Matching a wanted volume per atom among crystals of space group C2/m

Our goal is a crystal with a volume per atom of 13.960 Å³, within 0.700 Å³, among 17 crystals of space group C2/m. With PBEsol in ABINIT 10.8.3, we calculate one candidate at a time until we find one. To guide the choice, the table below lists the mean atomic mass of each candidate, which is already known.

\begin{tabular}{lr}
\hline
candidate & mean atomic mass (u) \\
\hline
Ta2SO4 & 65.4 \\
CsK2La3S6 & 68.3 \\
In2Si2O7 & 36.2 \\
Li5SbO5 & 21.5 \\
AlGaInN3 & 42.3 \\
Li3AlGa2O6 & 23.6 \\
HfO2 & 70.2 \\
Y2Ti2O7 & 35.0 \\
AlNi & 42.8 \\
Zr2TiSnS8 & 50.5 \\
Sc2AlInN4 & 36.0 \\
TiO2 & 26.6 \\
BaSn2PbS4 & 88.8 \\
TiZnO3 & 32.2 \\
Y2Hf2O7 & 58.8 \\
ZrO2 & 41.1 \\
ZrTiO4 & 33.8 \\
\hline
\end{tabular}

The choice of candidates is guided by earlier results for crystals of space group C2/m, in which a higher mean atomic mass mostly comes with a larger volume per atom. As a first candidate we take Li5SbO5, which gives 9.733 Å³. That falls short of the target, so we move to Y2Ti2O7, which has a higher mean atomic mass of 35.0 u. The calculation gives 14.519 Å³. That makes this crystal the one sought, and no further candidates need to be checked.